### The effective hole mass of crystals that contain sulfur and a search for a set value

The task is to find which of 13 crystals that contain sulfur has an effective hole mass of 0.337 mₑ, to within 0.070 mₑ. We work through the candidates one by one. The calculations use AK13 in VASP. The relaxation of the structures was done beforehand, with r2SCAN.

The table below lists the band gap of each candidate. These values come from earlier calculations.

```
candidate          band gap (eV)
BeAu2SnS4 (I-4)              0.8
Lu4Cu4Se7S (Imm2)            2.0
BeAg2SnS4 (I-4)              1.9
ScAg2SbS4 (P2/m)             0.9
Pb4TeSO10 (Cm)               2.4
In4Cu4Se7S (Imm2)            0.5
LiCdAgSiS4 (I-4)             3.1
CdCu2SiSeS3 (Cm)             1.8
NaCdAgSiS4 (I-4)             3.0
CdCuAgSiS4 (I-4)             2.0
Sc4Cu4Se7S (Imm2)            1.5
Al4Cu4Se7S (Imm2)            1.9
ScAg2BiS4 (P2/m)             1.5
```

For crystals that contain sulfur, earlier results show that the band gap and the effective hole mass mostly rise together. So a larger band gap points to a larger effective hole mass. I chose candidates with this in mind. Our first candidate is Lu4Cu4Se7S, with a calculated effective hole mass of 1.457 mₑ. The value is too high, so the next crystal needs a smaller band gap. We try In4Cu4Se7S (0.5 eV) and get 0.324 mₑ. This result is within the tolerance, so the search is over. This is the crystal we wanted.